**Searching crystals of space group Pmmn for a target mean nearest-neighbour distance**

This record follows a search through 10 crystals of space group Pmmn for a mean nearest-neighbour distance of 2.71 Å, within 0.05 Å. Each candidate is calculated in turn with r2SCAN, using VASP.

Before the search, we already know the mean atomic mass of each candidate, as listed below.

```
candidate  mean atomic mass (u)
NaV2O5                    25.61
HfGeO4                    52.52
ReB2                      69.28
Li2Al3Ag3                 52.30
Ag3Sb                    111.34
ZrHfSe4                   97.60
SnPbTeS                  121.39
Ti3AlCu2                  49.61
TiAl2                     33.94
V2O5                      25.98
```

The choice is guided by what earlier results show for crystals of space group Pmmn: where the mean atomic mass is higher, the mean nearest-neighbour distance is mostly larger as well. We start with HfGeO4. Its mean nearest-neighbour distance is 1.92 Å. The value lies below the target. The next candidate, Ag3Sb, has a higher mean atomic mass of 111.34 u and yields 2.95 Å. A linear estimate from the last two results points to a mean atomic mass of about 97.63 u. The closest candidate left is ZrHfSe4, at 97.60 u. It gives 2.66 Å. So this is the crystal that was looked for, and no further candidates need to be checked.